### HfTiPb2O6 (Fm-3m): solving for the biaxial strain in the (001) plane at a wanted minimum direct gap

Target: minimum direct gap of HfTiPb2O6 (Fm-3m) equal to 2.42 eV within 0.01 eV, varying biaxial strain in the (001) plane. Method PBEsol, code Quantum ESPRESSO. Only -2.25, -1.5, -0.75 and 0 % can be run, and nothing in between.

A first run at 0 % yields 2.47 eV. Too high at the extreme setting means the remaining settings are all on one side. The next run uses -1.5 % and returns 2.36 eV. A straight-line estimate through the last two runs gives about -0.68 %. Running the nearest setting, -0.75 %, yields 2.42 eV. That is close enough to 2.42 eV to be within the tolerance, so no further runs are needed.